Among 10 crystals that contain aluminium, we are looking for a band gap of 2.331 eV, within 0.200 eV, calculating one candidate after another with G0W0@PBEsol in VASP 6.6.1. The crystal structures were relaxed beforehand with r2SCAN.

Each candidate's mean atomic mass is known in advance, and the list is below.

```
candidate          structure  mean atomic mass (u)
AlGaIn2P4                 Cm                  56.3
Al2GaInSb4                Cm                  90.7
SrZrAl2O6                R32                  32.9
AlBPN                   P3m1                  20.7
Al2AsP                Pmn2_1                  40.0
ScAlO3      cubic perovskite                  24.0
AlBiO3              P6_3/mmc                  56.8
AlTlF4                P4/mmm                  51.2
Al3Pd2                 P-3m1                  58.8
Sc2AlIn3N6              C2/m                  45.4
```

We lean on earlier results for crystals that contain aluminium, in which a higher mean atomic mass mostly goes together with a smaller band gap.

The first candidate is SrZrAl2O6, and it gives 5.261 eV. The result is above the target, so the next pick has a higher mean atomic mass. That is AlBiO3, with 56.8 u, and it gives 2.218 eV. With that, we have found the crystal we wanted, and no further candidates need checking.